## Biaxial strain in the (100) plane and the mean nearest-neighbour distance of Mg3Mn4O7 (Immm)

This part of the data set records a search for the biaxial strain in the (100) plane that brings the mean nearest-neighbour distance of Mg3Mn4O7 (Immm) to 2.12 Å, to within 0.01 Å, using calculations with PBEsol in VASP. Calculations in this data set can be run only at -3.6, -2.4, -1.2 and 0 %, and no intermediate settings are available.

The initial run is made at −1.2 % and gives 2.10 Å.

The value so far was too low, and since stretching a crystal usually moves its atoms apart, the search moved to 0 %, which gave 2.12 Å. With this the search was complete, since the result is within the tolerance.